To find the strain along [010] under uniaxial stress for which the minimum direct gap of Si2GeN4 (P2_1/m) equals 3.743 eV within 0.005 eV, we run a series of PBEsol calculations in VASP. We can run calculations at -1, 0, +1 and +2 %, and at no other settings.

Our first run is at 0 % and gives 3.775 eV. This is too high, and a single run does not show which way to go, so a second run follows at +1 %. It gives 3.743 eV. Since this lies within the tolerance, no further runs are needed.